## Search over shear strain between [001] and [100] for a given mean nearest-neighbour distance of Mg5ZnO6 (P2/m)

The question is which shear strain between [001] and [100] brings the mean nearest-neighbour distance of Mg5ZnO6 (P2/m) to 2.1048 Å, with a tolerance of 0.0007 Å. It is answered with rigid-ion Morse calculations in LAMMPS. Only the following settings can be computed: 0, +0.75, +1.5 and +2.25 %.

The initial run is at 0 %. It gives 2.1087 Å.

The first run used the setting at one end of the range. Its value was too high. Only settings on one side are left, so +0.75 % is next. It gives 2.1071 Å.

Fitting a straight line to the last two results puts the target near +1.83 %. The run is made at +1.5 %, the nearest available setting, giving 2.1034 Å.

Between +0.75 % and +1.5 % no further setting is available, and the target of 2.1048 Å falls between their results. Neither is close enough. +1.5 % comes nearest with 2.1034 Å. A linear estimate puts the target at roughly +1.22 %.